Target: a minimum direct gap of 0.84 eV for Si3Ge (P3m1), within 0.02 eV. Variable: biaxial strain in the (0001) plane. Method: PBEsol in GPAW. The calculations can be done at -1.6, -0.8, 0, +0.8 and +1.6 % and at no other setting.

First run: 0 %, giving 0.61 eV. Too low. A single run cannot tell which way to go. The next run is at -1.6 %: 0.85 eV. That meets the tolerance, and the search stops after two runs. Exactly 0.84 eV lies at roughly -1.533 %, by interpolation between the runs.